Selecting a crystal by its surface energy from among films that contain vanadium

Which of the 9 films that contain vanadium reaches a surface energy of 0.6 J/m², within 0.1 J/m²? The candidates are calculated in turn with r2SCAN, using the unnamed code.

The following table gives the mean nearest-neighbour distance of the candidates, as obtained in earlier calculations.

| candidate | crystal structure | film | mean nearest-neighbour distance (Å) |
|---|---|---|---|
| V2C(11-20) | CdI2 type | 5.7 Å | 1.9600 |
| YVO4(101) | I4_1/a | 13.7 Å | 1.8050 |
| V2In(100) | I4/mmm | 6.3 Å | 2.5025 |
| V4Pd5(001) | I4/mmm | 3.7 Å | 2.4416 |
| TiVSi2Ge2(110) | F222 | 8.2 Å | 2.4905 |
| NbVO5(010) | Cm | 3.7 Å | 1.7360 |
| V3Cu2(001) | I4/mmm | 20.6 Å | 2.5268 |
| VW3(010) | Cmmm | 4.4 Å | 2.5738 |
| Ca2VN3(001) | C2/c | 17.2 Å | 1.9807 |

The choice is guided by earlier results for films that contain vanadium, which show that those with a larger mean nearest-neighbour distance mostly have a higher surface energy.

1. We begin with YVO4(101), which gives 1.1 J/m².
2. The result exceeds the target. The next candidate therefore has a smaller mean nearest-neighbour distance: NbVO5(010) (1.7360 Å), which gives 0.6 J/m².

This agrees with the target of 0.6 J/m² within the tolerance, which identifies the crystal sought after two runs.